**Matching a required ionisation energy within films that contain oxygen**

Target: ionisation energy of 4.02 eV (tolerance 0.10 eV). Candidates: 12 films that contain oxygen. Method: r2SCAN+D3(BJ)-ATM, the unnamed code, one candidate per run.

Values of the mean nearest-neighbour distance, known from earlier calculations, are:

| candidate | crystal structure | film | mean nearest-neighbour distance (Å) |
|---|---|---|---|
| SrCaTi2O6(100) | – | 8 Å, O at the surface | 1.989 |
| TiZnO3(10-11) | R-3 | 16.7 Å | 1.875 |
| SrCa4O5(010) | C2/m | 3.4 Å | 2.163 |
| Ca2Ge3O8(110) | C2/m | 5.1 Å | 1.838 |
| K2O(110) | antifluorite | 9.0 Å | 2.644 |
| Ta2O5(010) | Cmmm | 13.0 Å | 1.925 |
| ThSiO4(110) | I4_1/amd | 10.1 Å | 1.752 |
| ScHfTaO6(100) | P4_2nm | 7.2 Å | 1.951 |
| Ba2ZrO4(100) | I4/mmm | 4.2 Å | 2.188 |
| In2O3(010) | Pbcn | 11.0 Å | 2.109 |
| LaBiO4(001) | C2/c | 4.1 Å | 2.146 |
| Sc2TaNbO8(010) | Cmmm | 10.4 Å | 1.971 |

Among films that contain oxygen, a larger mean nearest-neighbour distance has mostly gone with a lower ionisation energy in earlier results, and the search uses this. First calculated: TiZnO3(10-11), with an ionisation energy of 6.94 eV. Too high. Next candidate with a larger mean nearest-neighbour distance: Ba2ZrO4(100) (2.188 Å), result 3.97 eV. This crystal is the one that was looked for.